# Selecting from oxygen vacancies in crystals that contain oxygen by defect formation energy

Using PBE in VASP, we calculate the defect formation energy of 12 oxygen vacancies in crystals that contain oxygen one at a time until one comes to 5.443 eV, within 0.100 eV. For reference, the table below lists the maximum shift of a host atom of every candidate, taken from earlier calculations.

| candidate | crystal structure | defect | max. shift of a host atom (Å) |
|---|---|---|---|
| ZrTi3O8 | P1 | O vacancy (site 8 of 8), cell of 23 atoms | 0.350 |
| Sr2CuO3 | Immm | O vacancy (next to 1 Cu), cell of 29 atoms | 0.210 |
| Mg6CdFeO8 | P4/mmm | O vacancy (next to 6 Mg), cell of 31 atoms | 0.039 |
| Li3VO4 | Pmn2_1 | O vacancy (site 3 of 3), cell of 31 atoms | 0.210 |
| Bi13O20 | I23 | O vacancy (3-fold site), cell of 32 atoms | 0.273 |
| MgZnH4O4 | – | O vacancy (2-fold site), sheet, cell of 19 atoms | 1.020 |
| YScTa2O8 | P2 | O vacancy (next to 1 Sc, 1 Ta and 1 Y), cell of 23 atoms | 0.110 |
| MgV2O6 | C2/m | O vacancy (5-fold site), cell of 26 atoms | 0.369 |
| MgZnGa4O8 | F-43m | O vacancy (next to 3 Ga and 1 Mg), cell of 27 atoms | 0.051 |
| MgZnSn2O6 | R3 | O vacancy (site 1 of 2), cell of 39 atoms | 0.252 |
| Ba2SrTi3O9 | Pmm2 | O vacancy (site 5 of 6), cell of 29 atoms | 0.117 |
| Mg3Zn2O5 | C2/m | O vacancy (next to 3 Mg and 3 Zn), cell of 29 atoms | 0.279 |

Among oxygen vacancies in crystals that contain oxygen, a larger maximum shift of a host atom has mostly gone together with a lower defect formation energy in earlier results, and we use this to choose.

For the first candidate, the O vacancy in YScTa2O8, the calculation gives 6.729 eV. That is too high, so next we take a crystal with a larger maximum shift of a host atom: the O vacancy in Mg3Zn2O5, whose maximum shift of a host atom is 0.279 Å. It gives 4.830 eV. Too low. The next candidate, the O vacancy in Sr2CuO3, has a smaller maximum shift of a host atom (0.210 Å) and gives 3.586 eV. Contrary to the rule of thumb, the O vacancy in Sr2CuO3 takes us further from the target. The maximum shift of a host atom is clearly not the only factor, and the search goes on. To bring the value up, we pick the O vacancy in Ba2SrTi3O9, whose maximum shift of a host atom of 0.117 Å is smaller. This yields 5.450 eV. That matches 5.443 eV within the tolerance, so this crystal is the one sought, found after four runs.